The task is to identify which of 8 films that contain rubidium has an ionisation energy of 7.89 eV, within 0.07 eV. The ionisation energy is calculated with r2SCAN in GPAW 26.7.0, one candidate at a time. The calculations were performed on structures that had been relaxed with PBE beforehand. Earlier calculations provide the band gap for every candidate, as given in the following table.

| candidate | crystal structure | film | band gap (eV) |
|---|---|---|---|
| Rb5H4Cl(001) | I4/mmm | 6.2 Å | 3.4 |
| RbNaS(111) | – | 9 Å, Na at the surface | 2.1 |
| Rb3Bi(0001) | P6_3/mmc | 17.4 Å | 0.3 |
| RbKH2(11-20) | R-3m | 8.3 Å | 2.9 |
| RbAlF4(100) | P4/mbm | 5.2 Å | 6.7 |
| Rb2S(111) | – | 9 Å, Rb at the surface | 2.2 |
| RbKS(111) | – | 9 Å, K at the surface | 2.3 |
| CsRbS(111) | – | 9 Å, Cs at the surface | 2.0 |

Since earlier results for films that contain rubidium show a higher ionisation energy mostly where the band gap is larger, the candidates are chosen with this in view.

RbKS(111) is calculated first. Its ionisation energy is 3.44 eV.

Since the result is too low, the search moves to a larger band gap. The candidate RbAlF4(100), whose band gap is 6.7 eV, gives 7.88 eV.

The search among the crystals is therefore complete, with this crystal meeting the target of 7.89 eV.